**Searching crystals that contain tin for a target mean nearest-neighbour distance**

The aim was to identify which of 11 crystals that contain tin had a mean nearest-neighbour distance of 2.47 Å within 0.03 Å. Candidates were calculated one after the other with PBEsol in the unnamed code.

The table below gives the known mean atomic mass of each candidate.

| candidate | structure | mean atomic mass (u) |
|---|---|---|
| TiSnPb2O6 | Amm2 | 67.70 |
| Ge5Sn | Imm2 | 80.31 |
| SiGe4Sn2Pb | Pm | 95.40 |
| SnC7 | Cm | 25.35 |
| SrSnO3 | Imma | 50.87 |
| AgSn | R-3m | 113.29 |
| MgIn2SnO6 | P-6m2 | 46.86 |
| Mg6SnO7 | R-3m | 26.90 |
| SiSn | C2/m | 73.40 |
| WSnS4 | Imma | 71.80 |
| Hf2GeSn | R3m | 137.08 |

The selection relied on a trend observed earlier for crystals that contain tin: where the mean atomic mass was higher, the mean nearest-neighbour distance was mostly larger as well.

The calculation for MgIn2SnO6, the first candidate, yielded 2.03 Å. As the result was too low, Ge5Sn followed, with a higher mean atomic mass of 80.31 u. It gave 2.48 Å. The search among crystals ended here, as this candidate matched the target within the tolerance.